Target: a minimum direct gap of 2.5 eV within 0.1 eV, among 16 crystals of four elements. Each candidate was calculated individually with rev-vdW-DF2 using VASP.

The candidates and their formation energies, as obtained in earlier calculations, are as follows.

```
candidate           formation energy (eV/atom)
CuBiTeCl2 (Cmcm)                         -0.57
YGa2BN4 (P3m1)                           -0.49
SnPbSeC (R3m)                             0.55
ScInAsCl (R3m)                           -0.93
HgPI2N (Amm2)                             0.03
AuBiNCl (R3m)                             0.36
SnPbNF (Amm2)                            -0.58
HfPtSe3S (Pm)                            -0.87
Ge2SbAsSe5 (P3m1)                        -0.22
ZrSn3Se4S4 (P3m1)                        -0.67
PbBi2Sb2Te7 (P3m1)                       -0.21
PtSnSe3S (C2/m)                          -0.39
PtSnSe2S2 (Pm)                           -0.44
WMo3Te6Se2 (P-6m2)                       -0.29
HgWTeO6 (P-42_1m)                        -1.48
TaSn2SbO6 (Pmm2)                         -1.81
```

For crystals of four elements, earlier results indicate that the minimum direct gap tends to be smaller when the formation energy is higher. This was used to select the next candidate.

First, HgPI2N was calculated. The result is 1.2 eV.

To raise the result, a candidate with a lower formation energy was selected: HgWTeO6, with -1.48 eV/atom. It gives 2.5 eV.

The result matches the target of 2.5 eV within the tolerance, so this is the crystal sought.